We search 13 crystals that contain tin for a density of 7.24 g/cm³, within 0.30 g/cm³, running PW91 in SIESTA on a single candidate at each step. The table below lists the known mean atomic mass for every candidate.

| candidate | mean atomic mass (u) |
|---|---|
| Sr2NbSnO6 (P4/mmm) | 48.3 |
| Ir3Sn2S2 (R-3m) | 125.5 |
| Si5Ge5Sn2 (Cm) | 61.7 |
| SnPbO3 (cubic perovskite) | 74.8 |
| Ba2ZrSnO6 (Fm-3m) | 58.1 |
| Cs2Sn2Br3Cl3 (P-4m2) | 84.9 |
| Si2GeSnO8 (C2) | 31.3 |
| CuAu3Sn4 (C2/m) | 141.2 |
| SiSn (Imm2) | 73.4 |
| Cu2ZnSnS4 (I-4) | 54.9 |
| Zr5Sn3 (P6_3/mcm) | 101.5 |
| IrSn (NiAs type) | 155.5 |
| SrCaSn2O6 (P4/mmm) | 46.1 |

For crystals that contain tin, earlier results indicate that the mean atomic mass and the density mostly rise together. The search therefore picks candidates by their mean atomic mass.

The search begins with Si5Ge5Sn2. Its density comes out at 4.17 g/cm³. Too low, so we turn to Zr5Sn3, whose mean atomic mass of 101.5 u is higher. It gives 7.31 g/cm³. The search therefore ends with this crystal as the one sought.